The task: among 12 crystals that contain phosphorus, find one whose net spin moment per atom is 2.336 μB, within 0.040 μB. We run PBE+U in VASP for one crystal at a time.

The table below lists the volume per atom for every candidate, taken from earlier calculations.

```
candidate            volume per atom (Å³)
BaFePO5 (C2)                         15.4
RbNiPO4 (Pna2_1)                     15.9
LiNiPO4 (Pnma)                       10.1
LiCo2P2O8 (C2)                       13.8
Mn3PF12 (Im-3m)                      15.7
CsFe2P6O18 (Cm)                      15.8
Eu3Ga2P4 (C2/c)                      24.6
Ni3P2O8 (P2_1/c)                     11.0
MnP2O7 (P2_1)                        12.5
GdPt4P6 (C2/c)                       17.4
Mn3NiP4O16 (Pm)                      11.8
CoSn2P2O10 (P2_1/c)                  12.7
```

Earlier results for crystals that contain phosphorus show that those with a larger volume per atom mostly have a larger net spin moment per atom. We use this to guide the choice.

The first candidate is CoSn2P2O10. Its net spin moment per atom comes out as 0.200 μB. That is too low. So next we pick a crystal with a larger volume per atom: Eu3Ga2P4, at 24.6 Å³. It gives 2.333 μB. It meets the target within the tolerance. We have found our crystal.